Which of 11 crystals that contain oxygen has an effective electron mass of 0.440 mₑ, within 0.050 mₑ? To answer this, PBE calculations in VASP were run for one candidate at a time. Each candidate's band gap, as obtained in earlier calculations, is given in the following table.

```
candidate                  band gap (eV)
CaZnSn2O6 (R3)                      1.88
Si3SnO8 (Pmm2)                      3.07
Zr2SiGeO8 (Cmm2)                    2.47
HfSnO3 (cubic perovskite)           1.79
Ge3SnBi4O14 (R-3m)                  2.41
Sr3MgNb2O9 (P-3m1)                  2.78
TiGeO4 (Pnc2)                       2.38
LaLuO3 (P-3m1)                      3.27
NbAlSi2O8 (I-4m2)                   3.09
HfSi2O6 (C222)                      4.95
ScAlGaBiO6 (R3)                     3.07
```

The choice of candidates followed a trend seen in earlier results for crystals that contain oxygen: where the band gap was larger, the effective electron mass was mostly larger as well.

The first calculation, for LaLuO3, returned 1.614 mₑ.

Since the value exceeded the target, CaZnSn2O6 was chosen for its smaller band gap of 1.88 eV. Its result was 0.249 mₑ.

Below target, so the search moved to a larger band gap: TiGeO4 (2.38 eV) gave 1.375 mₑ.

The search ended without a match. Based on the results so far and the rule that guided the search, the wanted crystal was expected to have a band gap between 1.88 eV and 2.38 eV, but no untried candidate fell in that range. The closest result was that of CaZnSn2O6, at 0.249 mₑ.